## Screening films with (110) faces that contain germanium for a target ionisation energy

Which of these 10 films with (110) faces that contain germanium has an ionisation energy of 4.4 eV, within 0.2 eV? The ionisation energy is calculated with r2SCAN in the unnamed code, one candidate at a time. The band gap of every candidate is already known from earlier calculations:

```
candidate,crystal structure,film,band gap (eV)
ZrGeTe4(110),Cmc2_1,7.7 Å,0.6
CdGeAs2(110),I-42d,8.4 Å,0.8
SiGeO4(110),C222_1,10.0 Å,4.5
TiNiGe(110),half-Heusler,7.9 Å,0.2
Ge(110),diamond,"18.3 Å, H-capped",0.7
Cd2Ge2As3P(110),–,"8 Å, P at the surface",0.9
SrGeF6(110),Fm-3m,5.9 Å,6.4
Mg2Ge(110),antifluorite,13.5 Å,0.7
Cd2Ge2As3N(110),–,"8 Å, N at the surface",0.8
Ga2GeTe(110),I-42d,16.8 Å,0.8
```

For films with (110) faces that contain germanium, earlier results point to a rule: a larger band gap usually means a higher ionisation energy. That guides the choice of candidates. We start with Cd2Ge2As3N(110), which gives 5.1 eV. That is too high, so next comes a crystal with a smaller band gap: TiNiGe(110), at 0.2 eV. It gives 4.2 eV. So this is the crystal we were looking for.